Matching a required minimum direct gap within a set of crystals of space group Pmm2

Calculations with PBE in VASP were run on one candidate at a time to find which of 13 crystals of space group Pmm2 had a minimum direct gap of 0.5 eV, within 0.1 eV.

Values of mean atomic mass, available in advance for all candidates, are listed here.

```
candidate  mean atomic mass (u)
Al3BN4                     18.5
LaNbPb2O6                  74.2
In6AsP5                    76.6
YScAl2N4                   30.5
Hf3GeO8                    61.3
Cd8Te6SeS                 111.0
W3SeO12                    51.4
MgZn3O4                    35.6
ScNbPb2O6                  64.8
BaZr2PbO6                  62.3
Cd4PTe2Br                 102.0
KZr2BiO6                   52.7
Ga4As3P                    66.8
```

Among crystals of space group Pmm2, a higher mean atomic mass had mostly gone with a smaller minimum direct gap in earlier results, and the choice was guided by this. For the first candidate, YScAl2N4, the calculated minimum direct gap was 1.0 eV. The value was too high. The search moved to a higher mean atomic mass with MgZn3O4 (35.6 u), which gave 1.2 eV. The result for MgZn3O4 did not follow the rule of thumb and moved away from the target. Mean atomic mass was evidently not all that mattered, and further candidates were calculated. Being too high, the value called for a crystal with a higher mean atomic mass. W3SeO12, at 51.4 u, was chosen and gave 0.9 eV. The last two results, joined by a straight line, suggested a mean atomic mass of about 72.5 u. The next run was therefore for LaNbPb2O6, at 74.2 u, and gave 2.1 eV. Against the rule of thumb, the value for LaNbPb2O6 lay further from the target, so mean atomic mass was not all that counted. More candidates followed. To bring the value down toward the target, Cd8Te6SeS was taken next for its higher mean atomic mass of 111.0 u. The result was 0.5 eV. This crystal was accepted as the one sought, which ended the search.